At which share of Sn replaced by Al does the density of TiWSn4 (Fdd2) reach 7.34 g/cm³, within 0.20 g/cm³? We answer this with a series of PET-OMAD-S calculations in UPET 0.3.1. Because the runs could be performed only at 0, 25, 50 and 75 %, the search for the wanted value is restricted to these settings.

The search opens with a run at 0 %, which gives 9.40 g/cm³. With the first run at a limit of the range and its value too high, the search could move in one direction only. It turned next to 25 %, and the result was 8.48 g/cm³. Following a linear estimate of about 56 % from the last two runs, we take the closest available setting, 50 %, which gives 7.41 g/cm³. That is close enough to the target of 7.34 g/cm³, and the search is complete after three runs.

Each run described in this section appears in the table below, arranged in the order in which it was made.

```json
[
  {"share replaced (%)": 0, "density (g/cm³)": 9.40},
  {"share replaced (%)": 25, "density (g/cm³)": 8.48},
  {"share replaced (%)": 50, "density (g/cm³)": 7.41}
]
```